# Screening crystals that contain indium for a target minimum direct gap

The search looks among 11 crystals that contain indium for one with a minimum direct gap of 6.1 eV, to within 0.2 eV. Candidates are calculated one after the other with G0W0@PBE in VASP. Before these calculations, the structures were relaxed with a different method, r2SCAN.

For each candidate, the mean atomic mass is already known:

```
candidate	mean atomic mass (u)
GaInO3 (R3c)	46.5
InAlN2 (P3m1)	42.5
YGaIn2N4 (Pm)	55.5
YSc4InN6 (C2/m)	39.0
GaIn2P3 (Imm2)	65.4
ScAl2InN4 (P4mm)	33.7
La2AlInO6 (R-3)	51.6
Al3InO6 (R3)	29.2
Y2ScIn3N6 (C2)	54.3
ScInO3 (P3m1)	41.6
AlIn2As3 (Imm2)	80.2
```

For crystals that contain indium, earlier results suggest that the minimum direct gap is mostly smaller where the mean atomic mass is higher. The choice of candidates follows this trend.

1. The search starts with AlIn2As3, whose minimum direct gap comes out as 1.0 eV.
2. Too low, so YSc4InN6 is tried next, with a lower mean atomic mass of 39.0 u. Its result is 2.4 eV.
3. That is too low, so a crystal with a lower mean atomic mass comes next: Al3InO6, whose mean atomic mass is 29.2 u. It gives 6.0 eV.

This is the crystal the search was looking for, found after three runs.